The question was at which pressure the elastic constant C12 of NbO (Pm-3m) reached 121 GPa, within 1 GPa. I answered it with calculations using PBEsol in VASP 6.6.1. Only the settings 0, 1.5, 3 and 6 GPa were available for runs, so I could not check anything in between.

The first run, at 0 GPa, gave 111 GPa. The result from the first run, made at an end setting, was too low. Because no setting existed past that end, the search could only continue in one direction, and 3 GPa gave 116 GPa.

From a linear estimate based on the last two runs, the target lay at about 6.0 GPa. I used 6 GPa, the nearest setting available, and got 121 GPa. That was within the tolerance of the target, so the search stopped there.